At which pressure does LaS (rock salt) reach a longitudinal speed of sound of 5.185 km/s, within 0.020 km/s? I worked this out with PBEsol calculations in Quantum ESPRESSO 7.5. Only 0, 2, 4 and 6 GPa are available as settings for these runs.

First I tried 0 GPa and got 5.050 km/s. Because the starting run was at the edge of the settings and fell short, the candidates narrowed to one side. Running 4 GPa gave 5.294 km/s. Drawing a straight line through the last two results puts the target near 2.2 GPa, so I went to the closest setting, 2 GPa, and got 5.178 km/s. This lands close enough to the target of 5.185 km/s, and the search ended after three runs.